The task is set for InCoCuAg (P3m1). At which share of In replaced by Pd does its net spin moment per atom come to 0.378 μB, within 0.006 μB? Calculations with PBE in SIESTA are used to answer this. A separate method, PBEsol, was used earlier to relax the structures. No settings other than 0, 33.3, 66.7 and 100 % can be used for the runs.

At 100 %, a first value of 0.507 μB is obtained. Too high a value was returned by the first run. That run had been made at an extreme setting. For this reason the remaining candidates all lie on one side, and 66.7 % is taken next. The result is 0.408 μB. Moving on in the same direction, 33.3 % is tried. It gives 0.395 μB. The step went the right way. It fell short, so 0 % is taken next. It gives 0.379 μB. This lies within the tolerance of the target. The search is finished after four runs.

For reference, the runs are tabulated below in the sequence in which they were performed.

| share replaced (%) | net moment per atom (μB) |
|---|---|
| 100 | 0.507 |
| 66.7 | 0.408 |
| 33.3 | 0.395 |
| 0 | 0.379 |